### Finding the isotropic strain at which TiAl3 (I4/mmm) reaches a given pressure

At what isotropic strain does the pressure of TiAl3 (I4/mmm) reach −5.8 GPa, within 1.0 GPa? To be settled by PBE calculations in the unnamed plane-wave code. Only +0.98, +1.1, +3.5, +4.74 and +5.74 % can be run, and nothing else is available.

Starting at +5.74 % gives −12.5 GPa. The result is too low, and compressing the lattice raises the pressure. Moved to +3.5 % accordingly, which gives −8.8 GPa. The last two runs, joined by a straight line, meet the target at roughly +1.68 %. Using +1.1 %, the nearest available, gives −3.2 GPa. Search ended without a match. The target (−5.8 GPa) falls between the results for +1.1 % and +3.5 %, which are adjacent settings, yet both are outside tolerance. +1.1 % comes nearest with −3.2 GPa. Linear interpolation puts the target at roughly +2.21 %.